We are given 13 crystals of space group R-3m and need one with a volume per atom of 19.703 Å³, to within 0.600 Å³. Candidates are calculated one by one using WC in SIESTA 5.4.2.

The mean atomic mass of each candidate is already known and listed below.

```
candidate   mean atomic mass (u)
Y3InN4                      54.7
V2AlC                       35.2
Y4Se3                       84.6
CuCrO2                      36.9
TaAl                       104.0
LiSbSe2                     71.7
LiAg4F5                     53.3
Pb2SeS                     131.4
K4LiF5                      25.8
InCu3O2                     56.2
Sc5Ga2N7                    33.0
Zn2GaIn3O8                  48.1
Ta2Al3Co                    83.6
```

To guide the choice, we use a trend from earlier results for crystals of space group R-3m: those with a higher mean atomic mass mostly have a larger volume per atom.

Starting with Zn2GaIn3O8, the calculation gives a volume per atom of 12.335 Å³. As the value falls short of the target, the next candidate should have a higher mean atomic mass. This is Y4Se3, at 84.6 u, which gives 25.086 Å³. The last two results, joined by a straight line, point to a mean atomic mass of about 69.2 u. Nearest among those left is LiSbSe2 (71.7 u), which yields 22.805 Å³. A straight line through the last two results puts the target at a mean atomic mass of about 54.2 u. Of the remaining candidates, Y3InN4 (54.7 u) comes nearest and gives 13.979 Å³. By a straight line through the two latest results, the target lies near a mean atomic mass of 65.7 u. Trying InCu3O2 (56.2 u) gives 15.434 Å³. Taken together, the results so far and the rule that guided the search place the wanted crystal at a mean atomic mass between 56.2 u and 71.7 u. None of the untried candidates falls in that interval, so the search ends here without a match. The closest result was that of LiSbSe2, at 22.805 Å³.